# Locating the strain along [100] under uniaxial stress at which FeNi (P4/mmm) attains a given maximum lasting d-shell moment

For FeNi (P4/mmm), the question is which strain along [100] under uniaxial stress brings the maximum lasting d-shell moment to 2.30 μB, within 0.01 μB. This is answered by calculations with PBEsol+DMFT in w2dynamics. Relaxation of the crystal structures had been carried out earlier, with r2SCAN. The DMFT results are for the paramagnetic state at 600 K. Runs are limited to -3, -1.5, 0, +1.5 and +3 %, and no intermediate settings are available.

A first calculation is made at 0 % and gives 2.24 μB. This is too low, and a single run does not show which way to go, so a second run is made at -1.5 %. It gives 2.19 μB.

The last two results define a straight line that meets the target at about +1.8 %. At +1.5 %, the nearest setting available, the value is 2.26 μB. A straight line through the last two runs reaches the target at about +3.2 %. The nearest available setting is +3 %, which gives 2.30 μB. The result is within the tolerance of the target value, so no further runs are needed.